**Adjusting biaxial strain in the (001) plane to reach a set minimum direct gap in Li6ZnO4 (P4_2/nmc)**

This search looked for the biaxial strain in the (001) plane that brought the minimum direct gap of Li6ZnO4 (P4_2/nmc) to 3.347 eV, with a tolerance of 0.007 eV, using PBEsol in GPAW. The crystal structures had been relaxed with PBE before these calculations. Calculations could be carried out only at 0, +0.5, +1 and +1.5 %.

A first calculation was made at 0 %. The result was 3.490 eV. A value that was too high came from the first run, which had used the setting at the end of the range. The search therefore continued with +1 % on the only side left, and this run gave 3.396 eV.

A linear estimate from the last two runs put the target at about +1.52 %, so the next run was made at the nearest available setting, +1.5 %. It gave 3.351 eV. The tolerance was met at this point, and the search ended.